The task is to find, among 11 lithium-doped crystals that contain selenium, a crystal whose change in volume per atom lies within 0.1 % of -1.0 %. Candidates are calculated one after the other with PBEsol in the unnamed code. The following table lists the distance to the site's neighbours of each candidate, taken from earlier calculations.

| candidate | crystal structure | defect | mean distance to neighbours (Å) |
|---|---|---|---|
| Cu2ZnSnSe4 | I-4 | Li-doped, cell of 32 atoms | 2.47 |
| Zn2CdSe3 | P6_3mc | Li-doped, cell of 36 atoms | 2.50 |
| Bi2SeO2 | I4/mmm | Li-doped, cell of 25 atoms | 2.05 |
| SnSe | rock salt | Li-doped, cell of 32 atoms | 2.90 |
| Pb6Te2Se3S | P3m1 | Li-doped, cell of 36 atoms | 2.96 |
| Cd5HgSe5S | R3 | Li-doped, cell of 24 atoms | 2.51 |
| Mg3Zn3SeS5 | P3m1 | Li-doped, cell of 36 atoms | 2.45 |
| Sc2GeTe2Se2 | Imm2 | Li-doped, cell of 35 atoms | 2.83 |
| Pb5Te3Se2 | R-3m | Li-doped, cell of 30 atoms | 2.97 |
| Zn6Te3SeS2 | P31m | Li-doped, cell of 36 atoms | 2.55 |
| Zn4BeTe2Se3 | Imm2 | Li-doped, cell of 30 atoms | 2.56 |

Since earlier results for lithium-doped crystals that contain selenium show that those with a larger distance to the site's neighbours mostly have a smaller change in volume per atom, the distance to the site's neighbours of each candidate offered a guide to where its change in volume per atom would lie.

The first candidate is Li-doped Zn4BeTe2Se3, and its change in volume per atom comes out as -0.4 %. The result is too high. Turning to a larger distance to the site's neighbours, the next candidate is Li-doped Sc2GeTe2Se2 (2.83 Å), which gives -0.4 %. With the value too high, a candidate with a larger distance to the site's neighbours follows. Li-doped Pb5Te3Se2, whose distance to the site's neighbours is 2.97 Å, gives -2.1 %. According to a straight line through the last two results, a distance to the site's neighbours of about 2.88 Å should meet the target. The closest of the remaining crystals is Li-doped SnSe, with 2.90 Å, which gives -1.0 %. This crystal is the one that was looked for, and the search ends after four runs.